Mn3Si (Fm-3m): the biaxial strain in the (001) plane needed for a target mean nearest-neighbour distance

Calculations with MACE-MPA-0 in MACE 0.3.16 determine at which biaxial strain in the (001) plane the mean nearest-neighbour distance of Mn3Si (Fm-3m) reaches 2.415 Å, to within 0.001 Å. No setting other than -0.5, 0, +0.5 and +1 % can be run.

At 0 %, the first run yields 2.418 Å.
It is known that stretching a crystal usually moves its atoms apart. The value so far is too high, so the search continues with -0.5 %, which yields 2.414 Å.
The value falls within the tolerance, and no further runs are needed.